Using PET-OMat-S in UPET, we calculate the mean nearest-neighbour distance of 11 crystals that contain gold one at a time until we find one that reaches 2.6231 Å within 0.0200 Å. To steer the search we use the mean atomic mass, which is already known for every candidate, as shown in the table below.

| candidate | mean atomic mass (u) |
|---|---|
| Co3Au3O8 (R32) | 63.98 |
| ScAuTe2 (P-3m1) | 124.28 |
| Cu3Au3Sn2 (Pm) | 127.37 |
| In6Ni4CuAu (Immm) | 98.68 |
| CoAuSn2 (P3m1) | 123.33 |
| Al5Cu4Au (Cm) | 58.61 |
| ZrAu (CsCl type) | 144.10 |
| MnAuAs (P4/nmm) | 108.94 |
| AgAu (Pmmn) | 152.42 |
| GaAuS2 (P-3m1) | 82.70 |
| Ag2Au3Pt5 (P1) | 178.21 |

Earlier results for crystals that contain gold show that those with a higher mean atomic mass mostly have a larger mean nearest-neighbour distance, and this guides our choice among the candidates.

Our first choice is Ag2Au3Pt5, for which we obtain 2.8060 Å. This is too high, so a crystal with a lower mean atomic mass is chosen next: ZrAu, with a mean atomic mass of 144.10 u. It gives 2.9706 Å. Against the rule of thumb, the result for ZrAu moved away from the target, so the mean atomic mass alone does not settle the matter. We proceed with the next step. As the last result is too high, we pick In6Ni4CuAu, whose mean atomic mass of 98.68 u is lower, and find 2.6360 Å. The result lies close enough to the target of 2.6231 Å, and this crystal is therefore the one sought.